A search over the pressure for a chosen transverse speed of sound of VB2 (P6/mmm)

Using PBEsol in VASP, we seek the pressure for which the transverse speed of sound of VB2 (P6/mmm) comes to 7.175 km/s, allowing a tolerance of 0.010 km/s. Because the runs could be performed only at 0, 5, 10 and 15 GPa, the search for the wanted value is restricted to these settings.

The first run, at 0 GPa, gives 6.988 km/s. With the first run at a limit of the range and its value too low, the search could move in one direction only. It turned next to 5 GPa, and the result was 7.085 km/s.

A straight line through the last two runs reaches the target at about 9.6 GPa. The nearest available setting is 10 GPa, which gives 7.176 km/s. This meets the target of 7.175 km/s within the tolerance, and the search stops.